At which biaxial strain in the (0001) plane does ZrTi2 (P6/mmm) attain a mean nearest-neighbour distance of 2.796 Å, within a tolerance of 0.001 Å? Calculations with PBEsol in Quantum ESPRESSO are used to answer this. Calculations are available only at the following settings: 0, +0.5, +1 and +1.5 %.

The first run, at +1.5 %, gives 2.802 Å. With the value too high, the relation that stretching a crystal usually moves its atoms apart determines the side on which to continue. The run at +1 % returns 2.796 Å. This value agrees with the target of 2.796 Å within the tolerance, so no further run is required.